Task: find the biaxial strain in the (0001) plane that brings the volume per atom of CoCuAg (P3m1) to 12.74 Å³. The result may deviate by 0.04 Å³. We compute with PBEsol in VASP. We can run the calculation at -4.5, -3, -1.5 and 0 %, and at no other setting.

At 0 %, the first run yields 12.97 Å³.

The value so far is too high. We know that stretching a crystal usually gives it more volume. The next setting is therefore -3 %. It gives 12.48 Å³.

A straight line through the last two runs reaches the target at about -1.4 %. The nearest available setting is -1.5 %. It gives 12.73 Å³.

The target of 12.74 Å³ is met within the tolerance. The search stops here.